Target: an in-plane Young's modulus of 53.43 N/m, within 2.00 N/m, among 9 single layers that contain sulfur. Each candidate is calculated with MACE-MPA-0 in MACE 0.3.16, one after the other.

Values of the mean nearest-neighbour distance, known from earlier calculations, are available for every candidate:

| candidate | mean nearest-neighbour distance (Å) |
|---|---|
| TiS2 | 2.4362 |
| ZrHfTe2SeS | 2.7010 |
| HfSnTe2SeS | 2.7190 |
| GeS | 2.4506 |
| HfS2 | 2.5509 |
| VSeS | 2.4061 |
| GeSnS4 | 2.4702 |
| GeSeS | 2.4890 |
| ZrS2 | 2.5777 |

In single layers that contain sulfur, the in-plane Young's modulus is mostly lower when the mean nearest-neighbour distance is larger, as earlier results show. The search uses this trend to pick candidates. For ZrS2, the first candidate, the result is 71.07 N/m. The result is too high, so the next candidate has a larger mean nearest-neighbour distance: ZrHfTe2SeS, with 2.7010 Å. It gives 51.68 N/m. This crystal meets the target of 53.43 N/m, found after two runs.